This section identifies which of 9 films with (010) faces that contain arsenic reaches an electron affinity of 4.9 eV to within 0.1 eV. Each candidate is calculated in turn with LDA in CP2K. The crystal structures had been relaxed with r2SCAN before these calculations. Earlier calculations give the band gap for every candidate, as listed in the following table.

| candidate | crystal structure | film | band gap (eV) |
|---|---|---|---|
| ZnAsS(010) | Pnma | 7.4 Å | 0.329 |
| Al2AsN(010) | Cm | 7.1 Å | 0.523 |
| In3SbAsP(010) | Cm | 8.7 Å | 0.886 |
| Al4As3P(010) | Cm | 9.9 Å | 1.665 |
| Al4SbAs3(010) | Cm | 10.3 Å | 0.744 |
| FeAsSe(010) | P2_1/c | 5.8 Å | 0.148 |
| In5AsP3N(010) | Imm2 | 8.2 Å | 0.263 |
| Al5SbAs3P(010) | Cm | 6.1 Å | 0.208 |
| Al2GaInSbAs3(010) | Cm | 6.2 Å | 0.342 |

Among films with (010) faces that contain arsenic, a larger band gap mostly goes with a smaller electron affinity, according to earlier results. The search uses this trend.

Al4SbAs3(010) is calculated first and gives an electron affinity of 4.5 eV.

Since the result falls short of the target, the next candidate has a smaller band gap. This is In5AsP3N(010) (0.263 eV), which gives 4.8 eV.

With a result matching 4.9 eV, this crystal is the one sought, identified after two runs.